## Number of layers required for a target band gap in WSeS (P-3m1)

The task is to find the number of layers at which the band gap of WSeS (P-3m1) reaches 1.28 eV, within 0.03 eV. This is determined by calculations with HSE06@PBE in GPAW 26.7.0. Geometry relaxation had been carried out with PBE+D3(BJ) and was not repeated here. Permitted settings for the runs: 1, 2, 3 and 4 layers.

Run 1 at 3 layers gives 1.38 eV.

The result exceeds the target. A second run at 1 layer, needed to establish the direction, yields 2.36 eV.

Direction incorrect. The next run at 4 layers, on the other side, gives 1.30 eV.

This meets the target of 1.28 eV within the tolerance, and the search stops here.

For reference, the runs are tabulated below in the order in which they were carried out.

<table>
<tr><th>layers</th><th>band gap (eV)</th></tr>
<tr><td>3</td><td>1.38</td></tr>
<tr><td>1</td><td>2.36</td></tr>
<tr><td>4</td><td>1.30</td></tr>
</table>